Finding the share of Ge replaced by C that gives Si3Ge5 (P3m1) a chosen density

Calculations with GFN1-xTB in tblite are used to find the share of Ge replaced by C at which Si3Ge5 (P3m1) has a density of 3.761 g/cm³. A deviation of up to 0.040 g/cm³ is accepted. A run can be set up at 0, 20, 60, 80 and 100 %, but not at any other setting.

Starting at 80 %, the calculation gives 3.630 g/cm³. The value lies below the target. Since the direction is not yet known, a second run follows at 20 %. It gives 3.951 g/cm³. A linear estimate from the last two runs points to about 56 %. The closest setting on offer is 60 %. It gives 3.734 g/cm³. That meets the target within the tolerance, so the search finishes with three runs.